Here it is shown how one of 8 crystals of space group P4/mbm can be found with a volume per atom within 0.30 Å³ of 25.61 Å³. Each calculation is made with PBE+U in VASP and covers a single candidate.

Before the search is started, the mean atomic mass is known for every candidate, as shown below.

```
candidate  mean atomic mass (u)
Eu2Ni2Sn                  108.0
Eu2CdCu2                  108.7
BaGd2PdO5                  70.9
Cs2KMnF7                   44.8
CsRb2NiF5                  50.8
CsK2NiF5                   40.5
Cs3FeF5                    61.1
CsNa2NiF5                  37.0
```

In earlier results for crystals of space group P4/mbm, crystals with a higher mean atomic mass mostly showed a larger volume per atom. Candidates are therefore picked with this trend in mind.

The first candidate is CsNa2NiF5, for which a volume per atom of 16.16 Å³ is obtained.

The value is too low. The next candidate is therefore Eu2CdCu2, whose mean atomic mass of 108.7 u is higher, and 25.48 Å³ is found for it.

Since the result is close enough to the target, 25.61 Å³, this crystal is taken as the answer.